AgGaS2 (I-42d): the strain along [001] under uniaxial stress for a given volume per atom

The task is to find the strain along [001] under uniaxial stress at which AgGaS2 (I-42d) has a volume per atom of 21.74 Å³, within 0.01 Å³. The calculations use HSE06 in the unnamed code. Results can be obtained at -1.5, -0.75, 0, +0.75 and +1.5 % only.

The search begins at −1.5 %, which gives 21.70 Å³. So far the value is too low. It is known that stretching a crystal usually gives it more volume. This points to −0.75 % as the next setting. The result is 21.74 Å³. This is within the tolerance of the target. The search ends with two runs in total.